Out of 14 crystals of four elements, I looked for one with a Debye temperature of 227.45 K, within 20.00 K. Each candidate was calculated in turn using PET-OMAD-S in UPET 0.3.1. Earlier calculations give the volume per atom for every candidate, as shown in the following table.

| candidate | volume per atom (Å³) |
|---|---|
| VWCN (R3m) | 9.5 |
| Mg2Zn2CdS5 (I-4m2) | 21.6 |
| Ta3Al2Si2C3 (R3m) | 12.7 |
| NaLi2Rh3O6 (C2/m) | 9.9 |
| ZrPtSn2Se8 (C2/m) | 24.9 |
| Cd2Pb6Se5S3 (Pm) | 25.8 |
| K4Li4Te3S (I4mm) | 27.2 |
| GaInAsP (P-4m2) | 24.0 |
| GaAgPtRu (F-43m) | 14.6 |
| Al2Ga2InAs5 (Cm) | 23.8 |
| Cd4AgAu3Sb4 (P-43m) | 23.5 |
| NbWMoSi6 (Fmm2) | 13.7 |
| VWSi2Ge2 (P4/mmm) | 13.7 |
| Ga3In5Sb5P3 (Pm) | 28.6 |

In earlier results for crystals of four elements, the volume per atom and the Debye temperature mostly move in opposite directions, with a larger volume per atom going with a lower Debye temperature, and this guided the choice. The calculation for Ta3Al2Si2C3, the first candidate, gives 464.23 K. The value is above the target, so the next candidate has a larger volume per atom. This is Al2Ga2InAs5 (23.8 Å³), which gives 303.79 K. As this is too high, a crystal with a larger volume per atom was needed, and K4Li4Te3S, at 27.2 Å³, gives 227.73 K. This is close enough to 227.45 K to meet the tolerance, so this crystal is the one that was wanted.